**The share of Zn replaced by Be at which ZnTe (zinc blende) reaches a target electronic permittivity**

Which share of Zn replaced by Be yields an electronic permittivity of 7.142 (within 0.050) for ZnTe (zinc blende)? We answer with r2SCAN calculations in the unnamed code. Runs are possible at 0, 25, 50, 75 and 100 %, and at no other setting.

A first run at 100 % returns 6.879. The first run uses the extreme setting and gives a value that is too low. Only settings on one side remain, so the search moves to 75 %, which gives 7.118. The result meets the target 7.142 within the tolerance, and we stop here after two runs.